The question was which of 10 crystals that contain scandium had a density of states near the Fermi level of 0.344 states/eV per atom, within 0.020 states/eV per atom. The density of states near the Fermi level was calculated for one candidate at a time with PBE in CP2K 2026.2. For all candidates, the mean atomic mass was known beforehand:

```
candidate            mean atomic mass (u)
NaScPd2 (P4/mmm)                       70
ScGaInSb3 (I4mm)                       99
LaScTe (P4/nmm)                       104
Li2ScVRh4 (R-3m)                       65
Sc2Cu3Ru3C2 (P-4m2)                    61
Sc3NiC4 (Immm)                         30
ScHf2Nb (Pmm2)                        124
Sc2InNi2 (P4/mbm)                      64
ScGa3 (Cu3Au type)                     64
ScNb3 (P2/m)                           81
```

Earlier results for crystals that contain scandium showed that those with a higher mean atomic mass mostly had a higher density of states near the Fermi level, and this guided the choice of candidates.

For the first candidate, Sc2InNi2, the result was 0.623 states/eV per atom.

The result was too high, so a crystal with a lower mean atomic mass was taken next: Sc3NiC4, whose mean atomic mass is 30 u. It gave 0.291 states/eV per atom.

To raise the value, Sc2Cu3Ru3C2 was calculated next, its mean atomic mass being 61 u and thus higher. The result was 0.336 states/eV per atom.

The search ended with Sc2Cu3Ru3C2, whose result of 0.336 states/eV per atom met the target of 0.344 states/eV per atom. In total, three runs were made.